Using VASP 6.6.1 with rev-vdW-DF2, we search for the biaxial strain in the (001) plane that brings the effective electron mass of CdMoTeO6 (P-42_1m) to 1.68 mₑ within 0.02 mₑ. The accessible settings are restricted to -2.4, -1.2, 0, +1.2 and +2.4 %.

We start at 0 % and obtain 1.55 mₑ.

Too low, but a single point leaves the direction open, so a second run follows at −1.2 %. It yields 1.47 mₑ.

Linear estimation from the two latest runs gives about +1.9 %. The nearest available setting is +2.4 %, which returns 1.86 mₑ.

Drawing a straight line through the last two results points to about +0.7 %. The run at +1.2 %, closest to this, gives 1.69 mₑ.

No further adjustment is required, as this result meets the tolerance.